## Setting the strain along [001] under uniaxial stress for a given uniaxial stress of Si3Ge3Sn4 (Imm2)

It is to be determined at which strain along [001] under uniaxial stress a uniaxial stress of 0.94 GPa ± 0.10 GPa is obtained for Si3Ge3Sn4 (Imm2). PBE calculations are run in VASP for this. Runs can be performed at the following settings only: -1.5, -0.75, +0.75 and +1.5 %.

First, +0.75 % is tried. This gives 0.49 GPa. It is known that more stretching needs more tensile stress. With the current value too low, the search was therefore moved to +1.5 %, which gave 0.98 GPa. This result is accepted, as it falls within the tolerance of the target. The search required two runs. Interpolation between the runs places exactly 0.94 GPa at about +1.439 %.